### A crystal with a target band gap among crystals of space group I-42d

Which of 8 crystals of space group I-42d has a band gap of 1.073 eV, within 0.040 eV? I calculated the band gap for one candidate at a time, using LDA in the unnamed plane-wave code. Below is the formation energy of each candidate, taken from earlier calculations.

<table>
<tr><th>candidate</th><th>formation energy (eV/atom)</th></tr>
<tr><td>MgSiAs2</td><td>-0.31</td></tr>
<tr><td>MgCdSe2</td><td>-0.89</td></tr>
<tr><td>SiS2</td><td>-0.75</td></tr>
<tr><td>MgCdTe2</td><td>-0.60</td></tr>
<tr><td>MgCdS2</td><td>-1.10</td></tr>
<tr><td>MgGeAs2</td><td>-0.24</td></tr>
<tr><td>MgCdO2</td><td>-2.04</td></tr>
<tr><td>AlAgTe2</td><td>-0.30</td></tr>
</table>

In earlier results for crystals of space group I-42d, the band gap was mostly smaller where the formation energy was higher. I took this as the guide for the search. The first candidate is MgCdS2, with a band gap of 2.089 eV. The result is above the target, so I took MgGeAs2, with a higher formation energy of -0.24 eV/atom. It gives 0.736 eV. The last two results give a linear estimate of about -0.45 eV/atom for the formation energy. Among the remaining candidates, MgSiAs2 is nearest at -0.31 eV/atom. It gives 1.054 eV. This is the crystal in question. The search is finished after three runs.